### Determination of the pressure that yields a prescribed density in TaNb2VO10 (Cm)

A sequence of runs with r2SCAN in VASP 6.6.1 is carried out to identify the pressure at which the density of TaNb2VO10 (Cm) equals 5.310 g/cm³ within 0.040 g/cm³. The settings considered here are restricted to 0, 2.5, 5 and 10 GPa.

At 0 GPa, a value of 5.161 g/cm³ is obtained.
It is known that pressure raises the density. With the current value too low, the calculation was therefore repeated at 5 GPa, which yielded 5.451 g/cm³.
A linear estimate from the last two runs places the target near 2.6 GPa. The closest setting available is 2.5 GPa, and it yields 5.297 g/cm³.
The result is therefore sufficiently close to the target of 5.310 g/cm³, and no further runs were needed.